The formation energy of crystals of space group P2/m and the choice of a candidate

Which of 12 crystals of space group P2/m has a formation energy of -1.471 eV/atom, within 0.070 eV/atom? The formation energy is calculated with r2SCAN in VASP, one candidate at a time. From earlier calculations, the candidates have the following values of volume per atom.

```
candidate  volume per atom (Å³)
NbW2Mo                   16.302
CoNiPdPt                 13.284
Ru3WO8                   10.742
Nb2WMo                   16.725
Y6ScBN8                  13.373
Ta3NbC2                  13.902
Pb3TeSe2                 31.294
ZrTi2N3                  10.459
Pb2TeSe                  32.142
Ta2Pd5Ir5                14.937
Y6ScGaN8                 13.647
TaNbC2                   11.202
```

The choice is guided by earlier results for crystals of space group P2/m: in these, a larger volume per atom mostly accompanies a higher formation energy.

The calculation for NbW2Mo, the first candidate, gives a formation energy of -0.065 eV/atom.

This is too high, so a crystal with a smaller volume per atom is taken next: ZrTi2N3, whose volume per atom is 10.459 Å³. It gives -1.922 eV/atom.

A straight line through the last two results puts the target at a volume per atom of about 11.878 Å³. Of the candidates left, TaNbC2 comes nearest (11.202 Å³), and it gives -0.719 eV/atom.

The result exceeds the target, so the search turns to a smaller volume per atom. With Ru3WO8, whose volume per atom is 10.742 Å³, the value is -1.472 eV/atom.

This crystal fulfils the requirement. No further candidates are examined.